Here we search among crystals. There are 13 crystals that contain sulfur to choose from. We want a minimum direct gap of 3.9 eV (within 0.1 eV). Each calculation uses VASP with G0W0@PBE and covers one candidate. A note on structures. These were relaxed with PBEsol before the calculations here.

Each candidate's mean atomic mass is known in advance. The table gives it:

```
candidate,mean atomic mass (u)
CuCSN (P6_3mc),30.41
MgCdHgS3 (P3m1),72.25
RuSO (Pmn2_1),49.71
CuCSN (R3m),30.41
AlAgS2 (P3m1),49.74
HfSnS4 (P2_1/m),70.91
MgCdSeS (Pmm2),61.94
Na3AsS4 (I-43m),34.02
Sr4Te3S (Pm-3m),95.67
ZrSnS4 (Pc),56.36
Na3SbS4 (I-43m),39.87
Na3PS4 (I-43m),28.52
YAgSO (Pmm2),61.21
```

Among crystals that contain sulfur, a higher mean atomic mass mostly goes with a smaller minimum direct gap. This guides our choice.

1. Candidate one is RuSO, with a result of 2.1 eV.
2. With the result below the target, the search moved to Na3PS4, whose mean atomic mass is lower at 28.52 u, and obtained 3.9 eV.

That is our crystal. In total we made two runs.